## Screening sheets that contain antimony for a target ionisation energy

Sought here is a crystal among 11 sheets that contain antimony with an ionisation energy of 6.09 eV, within 0.07 eV. Values come from LDA in VASP, one candidate at a time. All crystal structures had been relaxed with PBEsol before these calculations.

The band gap of each candidate is known from earlier calculations, as listed below.

| candidate | band gap (eV) |
|---|---|
| CdBiSbTe4 | 0.556 |
| LiSbBr4 | 1.941 |
| BiSbS3 | 0.645 |
| BiSbSe3 | 0.530 |
| AgSbBr4 | 1.266 |
| BiSbTe2Se | 0.618 |
| SbCl3 | 2.721 |
| ZnBiSbTe4 | 0.324 |
| RhSbS4 | 0.199 |
| CuSbBr4 | 0.571 |
| NaSbBr4 | 1.921 |

Earlier results for sheets that contain antimony show that those with a larger band gap mostly have a higher ionisation energy. This guides the choice.

With NaSbBr4 as the starting point, the result is 6.89 eV. Above target, so the search moves to a smaller band gap: AgSbBr4 at 1.266 eV gives 6.11 eV. With a result matching 6.09 eV, this crystal is the one looked for. It took two runs.